The search looks for the share of Hf replaced by Ti that brings the density of Hf (hcp) to 11.12 g/cm³ within 0.40 g/cm³, using PET-MAD-S 1.6 calculations in UPET 0.3.1. Only the settings 0, 25, 50, 75 and 100 % are available for runs.

The first run, at 50 %, gives 9.34 g/cm³.
The value is too low. With only one run the direction is unknown, so the next run probes 25 % and gives 11.34 g/cm³.
This is within the tolerance, so the search ends.
An exact value of 11.12 g/cm³ would lie at about 27.8 %, by interpolation.